This entry finds the biaxial strain in the (111) plane at which the volume per atom of CuPd (CsCl type) reaches 12.97 Å³, within 0.01 Å³. Calculations with TM in VASP supply each value. Runs are possible at -1.5, -1, -0.5 and 0 % only.

The initial setting is 0 %, and the result is 13.04 Å³.

The current value is too high. It is known that stretching a crystal usually gives it more volume. This points the search to -0.5 %, and the run there gives 12.97 Å³.

With this result inside the tolerance, the search concludes after two runs.